# Candidates with a given orbital moment of the most magnetic element from crystals of three elements

For 9 crystals of three elements, the question is which one has an orbital moment of the most magnetic element of 0.0764 μB, give or take 0.0020 μB. The orbital moment of the most magnetic element of each candidate is calculated in turn with LDA in GPAW. Listed below is the maximum atomic spin moment of the candidates, as found in earlier calculations.

```
candidate          max. spin moment of an atom (μB)
MnFe2Co (P4/mmm)                               2.02
MnFe3Co2 (P-3m1)                               2.36
MnNi6Sn (P4/mmm)                               2.66
MnInPd2 (Heusler)                              3.62
Co2NiRh (Pmm2)                                 1.65
MnAu2Sn (Heusler)                              3.67
CrCo2Ge (Heusler)                              1.90
Fe2CoGe (F-43m)                                2.49
MnGaNi2 (I4/mmm)                               2.92
```

Guided by earlier results for crystals of three elements, the search assumes that a larger maximum atomic spin moment mostly means a lower orbital moment of the most magnetic element.

A first calculation for MnGaNi2 yields an orbital moment of the most magnetic element of 0.0405 μB. Since the value is below the target, a candidate with a smaller maximum atomic spin moment is chosen: CrCo2Ge, at 1.90 μB. Its result is −0.0025 μB. Contrary to the rule of thumb, CrCo2Ge took the value further from the target. Clearly maximum atomic spin moment does not decide everything, and the search continues. Since the value is below the target, a candidate with a smaller maximum atomic spin moment is chosen: Co2NiRh, at 1.65 μB. Its result is 0.0763 μB. This crystal is the one that was looked for, found after three runs.